I ask which of 9 films that contain selenium has an ionisation energy of 6.126 eV, within 0.040 eV, and calculate the ionisation energy for one candidate at a time with r2SCAN in the unnamed plane-wave code. Earlier calculations give the following values of mean nearest-neighbour distance for the candidates.

```
candidate          crystal structure                    film  mean nearest-neighbour distance (Å)
GeSn4Te4Se(11-20)                R3m                   8.7 Å                                2.845
Zn5Te4Se(11-20)                  R3m                   6.4 Å                                2.540
Ag2HgGeSe4(100)                I-42m                  11.8 Å                                2.446
Zn2SeS(11-20)                   P3m1                   7.8 Å                                2.320
PdSe2(100)                      Pa-3                   6.3 Å                                2.468
ZnSe(11-20)                 wurtzite                   8.1 Å                                2.394
ZnCdSe2(11-20)                  P3m1                  12.4 Å                                2.476
Li2Nb2SeO5(10-11)                  –  9 Å, Se at the surface                                1.957
InAgSe2(110)                   I-42d                   8.8 Å                                2.565
```

I choose candidates with the help of earlier results for films that contain selenium: in these, the mean nearest-neighbour distance and the ionisation energy mostly move in opposite directions, so a larger mean nearest-neighbour distance points to a lower ionisation energy.

The first candidate is Zn5Te4Se(11-20), and its ionisation energy comes out as 5.549 eV. The value falls short of the target. Next comes Zn2SeS(11-20), with a smaller mean nearest-neighbour distance of 2.320 Å, and it gives 6.251 eV. Drawing a straight line through the two latest results, I expect the target at a mean nearest-neighbour distance of roughly 2.359 Å. Among those left, ZnSe(11-20), at 2.394 Å, is nearest, and I obtain 6.135 eV. This is the crystal I was looking for.